Question: which of 16 crystals that contain germanium has a minimum direct gap of 3.087 eV, within 0.100 eV? The minimum direct gap is calculated for one candidate at a time, with PBE in Quantum ESPRESSO. Relaxation of the structures was done separately, with PBEsol, before the runs listed here.

Listed below is the mean atomic mass of every candidate, known in advance.

```
candidate          structure  mean atomic mass (u)
SiGe                      Pm                    50
GeO2                    Pbcn                    35
Si2GeSn3N8                Pm                    43
Hf3Ge3N8                  C2                    62
GeSn3O8                   P3                    46
TiGeC2                  P3m1                    36
Ca2GeO4               P6_3mc                    31
Si2GeSnO8               Cmm2                    31
Si3Ge                    R3m                    39
Zr4GeO10              I4/mmm                    40
Si3Ge                  P-4m2                    39
SiGeO4                I4_1md                    27
Ge2BiSbS5                 Cm                    71
SiGe             zinc blende                    50
Ca2GeO4                P-3m1                    31
CsGeI3      cubic perovskite                   117
```

For crystals that contain germanium, earlier results link a higher mean atomic mass with a smaller minimum direct gap in most cases. Candidates are picked with this in mind. Run 1 is TiGeC2. Result: 1.440 eV. The result is below target. Next comes Ca2GeO4 (P6_3mc), whose mean atomic mass is lower at 31 u, and it gives 3.025 eV. Close enough to 3.087 eV, so this crystal is the answer. Stopped after two runs.